### Finding the biaxial strain in the (001) plane that gives SrMgF4 (Cmc2_1) the mean nearest-neighbour distance I want

To find the biaxial strain in the (001) plane at which SrMgF4 (Cmc2_1) has a mean nearest-neighbour distance of 2.0841 Å (within 0.0010 Å), I ran a series of PBE calculations with VASP. The choice is restricted to -2, -1, 0, +1 and +2 %, since those are the only settings at which runs can be made.

Starting at 0 %, the calculation yields 2.0720 Å.

The value so far is too low, and since stretching a crystal usually moves its atoms apart, the next setting to try is +1 %, which gives 2.0782 Å.

From a straight line through the last two runs, the target should be met at around +2.0 %. The closest setting is +2 %, and it gives 2.0842 Å.

This is close enough to the target of 2.0841 Å, and the search ends after three runs.